Biaxial strain in the plane normal to [111] as a control on the volume per atom of Cu (fcc)

Calculations with r2SCAN in the unnamed plane-wave code serve to locate the biaxial strain in the plane normal to [111] at which Cu (fcc) reaches a volume per atom of 11.14 Å³, within 0.04 Å³. Only the settings -2.5, -1.25, -0.42 and 0 % were available for the runs.

With the setting at 0 %, the first result is 11.44 Å³. The value so far is too high. Since stretching a crystal usually gives it more volume, the next setting is -0.42 %, which gives 11.38 Å³. According to a straight line through the two latest runs, the target should be met near -2.10 %. The nearest setting, -2.5 %, gives 11.07 Å³. The runs at -2.5 % and -0.42 % lie on either side of the target, so -1.25 % is chosen next. The result is 11.25 Å³. None of the settings meets the tolerance. The results for -2.5 % and -1.25 %, which are neighbours, lie on either side of 11.14 Å³. Closest is -2.5 % with 11.07 Å³, and linear interpolation between the two places the target near -2.01 %.